At which biaxial strain in the (11-20) plane does the strain normal to the plane of LiNbO3 (R3c) come to -0.29 %, within 0.06 %? N12 calculations in VASP were used to find out. No runs could be made outside the settings -1, -0.5, +0.5 and +1 %.

A first calculation at +1 % returned -0.62 %.

The last result was too low. The next setting, +0.5 %, was chosen on the side indicated by the fact that a crystal that is stretched in a plane usually gets thinner across it. It gave -0.31 %. This was within the tolerance, and the search ended after two runs.